Task: find the pressure at which the mean nearest-neighbour distance of Zn2Cu4GeSnSe8 (C2) reached 2.3976 Å, within 0.0010 Å. Calculations were run with PET-OMAD-S in UPET. The runs were limited to 0, 0.5, 1 and 1.5 GPa. No other settings were possible.

The first run, at 0.5 GPa, gave 2.3938 Å. So far the result was too low. It is known that pressure usually brings the atoms closer together. On that basis 0 GPa was chosen next. It gave 2.3998 Å. No setting met the target of 2.3976 Å. The neighbouring settings 0 GPa and 0.5 GPa bracketed it, but neither result was within the tolerance. The closest was 0 GPa, with 2.3998 Å. A straight line between the two results reached the target at about 0.18 GPa.